The pressure at which CdSiAsCl (P3m1) reaches the mean nearest-neighbour distance I was after

For CdSiAsCl (P3m1), I searched for the pressure that sets its mean nearest-neighbour distance to 2.5018 Å, within 0.0040 Å, using rev-vdW-DF2 in VASP 6.6.1. The settings available to me were limited to 0, 2, 4 and 6 GPa.

My first run, at 0 GPa, gives 2.5340 Å. So far the value was too high. It is well established that pressure usually brings the atoms closer together, so the next setting to try was 2 GPa, and it gave 2.5037 Å. This is within the tolerance, so the search is over.